I sought, among 12 films that contain nitrogen, a crystal with an ionisation energy of 5.03 eV within 0.10 eV. The ionisation energy was computed with HSE06 in VASP 6.6.1, one candidate at a time. The crystal structures used here had previously been relaxed with PBE.

The following table summarises the band gap of each candidate, taken from calculations carried out earlier.

| candidate | crystal structure | film | band gap (eV) |
|---|---|---|---|
| MgZrN2(11-20) | R-3m | 6.4 Å | 2.632 |
| Ge2N2O(110) | Imm2 | 5.9 Å | 2.642 |
| BeSiN2(110) | I-42d | 5.8 Å | 4.291 |
| Sr2NF(11-20) | R-3m | 7.6 Å | 1.173 |
| SrMg2N2(11-20) | P-3m1 | 3.6 Å | 1.270 |
| ScGaN2(11-20) | P3m1 | 6.8 Å | 2.971 |
| YAl3N4(11-20) | P3m1 | 8.2 Å | 3.145 |
| GeSnN2(010) | Ima2 | 11.7 Å | 1.260 |
| MgAl2N2(11-20) | R-3m | 9.1 Å | 1.487 |
| BN(10-10) | wurtzite | 6.6 Å | 5.446 |
| ZnSnN2(11-20) | R3m | 6.8 Å | 0.877 |
| Si2GeN4(001) | P2_1/m | 13.6 Å | 2.645 |

For films that contain nitrogen, previous results indicate that the ionisation energy is mostly higher when the band gap is larger. This tells me which candidate to take next.

1. The first candidate is BN(10-10), with an ionisation energy of 6.55 eV.
2. Too high. The next choice is therefore BeSiN2(110), with a smaller band gap of 4.291 eV. Its result is 7.14 eV.
3. The result for BeSiN2(110) moved away from the target, contrary to the rule of thumb, so the band gap is evidently not all that matters. I continue the search nonetheless. Since the value exceeds the target, the next candidate should have a smaller band gap. I chose MgZrN2(11-20) (2.632 eV) and obtained 4.60 eV.
4. The straight line through the previous two points meets the target at a band gap near 2.913 eV. I chose ScGaN2(11-20), at 2.971 eV, as the nearest remaining candidate and found 5.10 eV.

This is the crystal I was looking for, so the search ends here, after four runs.